At which pressure does the lattice parameter a of H4SeCN2 (Pmc2_1) come to 8.32 Å, within 0.02 Å? Calculations with HSE06+D3 in VASP 6.6.1 give the answer. Calculations are available only at the following settings: 0, 1, 2 and 3 GPa.

The first run, at 0 GPa, gives 8.74 Å. The value so far is too high. Since pressure usually shortens the lattice parameters, the next run moves to 1 GPa, which gives 8.57 Å. We are closer but not yet there, so the next run goes further, to 2 GPa, and gives 8.42 Å. From a linear estimate based on the last two runs, the target should lie at about 2.7 GPa. Running at 3 GPa, the closest available setting, gives 8.31 Å. At 3 GPa we get 8.31 Å, which is close enough to 8.32 Å. The search is finished after four runs.